This section looks for a crystal among 12 crystals that contain nitrogen whose band gap is 3.11 eV, within 0.10 eV. Candidates are calculated one after another with LDA in GPAW. These calculations start from structures that had already been relaxed with r2SCAN+rVV10. For each candidate, the table gives the mean atomic mass, which is known beforehand.

| candidate | structure | mean atomic mass (u) |
|---|---|---|
| Al2In4Sb3N3 | P3m1 | 77 |
| GaBPN | P3m1 | 31 |
| B2PN | Cmm2 | 17 |
| BaPbNCl | Pmm2 | 98 |
| Al2B4As3N3 | Amm2 | 30 |
| GaB2N3 | Cmcm | 22 |
| GaN | P-6m2 | 42 |
| Ga5BN6 | P-62m | 37 |
| GaBN2 | Aem2 | 27 |
| Al2B4Sb3N3 | Amm2 | 42 |
| AlB2N3 | Cmcm | 15 |
| Al3B3PN5 | P3m1 | 18 |

Guided by earlier results for crystals that contain nitrogen, the search assumes that a higher mean atomic mass mostly means a smaller band gap.

A first calculation for Al3B3PN5 yields a band gap of 0.00 eV.

That is too low, so a crystal with a lower mean atomic mass comes next: AlB2N3, with 15 u. It gives 3.15 eV.

The target of 3.11 eV is met by AlB2N3, at 3.15 eV, and the search ends after two runs.